### Finding the biaxial strain in the (001) plane at which RbBr (CsCl type) reaches the wanted electronic permittivity

My goal was an electronic permittivity of 3.06 for RbBr (CsCl type), within 0.01, by adjusting the biaxial strain in the (001) plane. I did the calculations in VASP at the PBEsol+D3(BJ) level. Of all the settings, only -2, -1, 0, +1 and +2 % are open to me for runs.

My first run, at 0 %, gave 3.12. That is too high, and from one run I couldn't tell which way to go, so I tried +1 % next. It gave 3.09. A linear estimate from the two latest runs gives about +2.0 %. The nearest available setting is +2 %, and there the result was 3.07. Close enough to the target, so I stopped here.